# The lattice parameter c of Ge3SnTe2S2 (P4/mmm) as a function of pressure: locating a target value

We look for the pressure that brings the lattice parameter c of Ge3SnTe2S2 (P4/mmm) to 11.37 Å, allowing a tolerance of 0.01 Å. The calculations use PET-OMAD-S in UPET. Calculations are available only at 0, 0.5, 1, 1.5 and 2 GPa, so the answer has to be one of these settings.

Starting at 0.5 GPa, we find 11.45 Å. The value so far is too high. Since pressure usually shortens the lattice parameters, the next setting to try is 1 GPa, which gives 11.42 Å.

Drawing a straight line through the last two results, we expect the target near 1.83 GPa. We therefore run at 2 GPa, the closest available setting, and obtain 11.37 Å. This is within the tolerance, so the search ends here.